The exercise asked which of 10 crystals of space group R-3m had a volume per atom of 20.4 Å³, within 0.8 Å³. The volume per atom was calculated with PET-MAD-S 1.6 in UPET, one candidate at a time.

For every candidate, the mean atomic mass had been known beforehand. The table below gave it.

| candidate | mean atomic mass (u) |
|---|---|
| TiTaC2 | 63.2 |
| Ca3MgC4N8 | 19.0 |
| SiGe5N8 | 35.9 |
| BaSnF6 | 46.3 |
| Al2BiP | 73.5 |
| K4CdP2 | 47.2 |
| Pb2BrN | 127.1 |
| AgAu3Se2 | 142.8 |
| Zr2Ti2CN3 | 41.5 |
| Na3AuI4 | 96.7 |

The choice was guided by earlier results for crystals of space group R-3m: among them, a higher mean atomic mass mostly came with a larger volume per atom.

For the first candidate, Na3AuI4, the calculation gave 31.8 Å³. Being too high, the result led to the choice of BaSnF6, a crystal with a lower mean atomic mass of 46.3 u, which yielded 15.1 Å³. According to a straight line through the two latest points, the target corresponded to a mean atomic mass near 62.3 u. We chose TiTaC2, whose mean atomic mass of 63.2 u came closest, and obtained 10.6 Å³. The result for TiTaC2 moved away from the target, against the rule of thumb, so mean atomic mass was not all that counted. The search went on. Since the value was below the target, the search moved to a higher mean atomic mass with Al2BiP, at 73.5 u, which gave 20.6 Å³. This crystal fell within the tolerance, so the search was complete after four runs.